Goal: an effective hole mass of 0.93 mₑ for Mo2TeSe3 (P3m1), within 0.02 mₑ, by choosing the biaxial strain in the (0001) plane. Method: PBE+D2, run in ABINIT. These calculations use structures that were relaxed with PBE+D3(BJ). Only the settings -1.2, 0, +1.2 and +2.4 % are open to us.

The first run, at 0 %, gives 1.10 mₑ. We are above the target. To learn the direction, a second run is needed. At +1.2 % it gives 0.97 mₑ. We moved in the right direction, but too little. The next setting, +2.4 %, goes further. The result is 0.88 mₑ. The target, 0.93 mₑ, falls between the results for +1.2 % and +2.4 %. These two settings are neighbours. Neither run comes within the tolerance. +1.2 % is closest, with 0.97 mₑ. Linear interpolation puts the target at about +1.7 %.

Here is the full list of runs, in the order in which they were made.

| strain (%) | hole mass (mₑ) |
|---|---|
| 0 | 1.10 |
| 1.2 | 0.97 |
| 2.4 | 0.88 |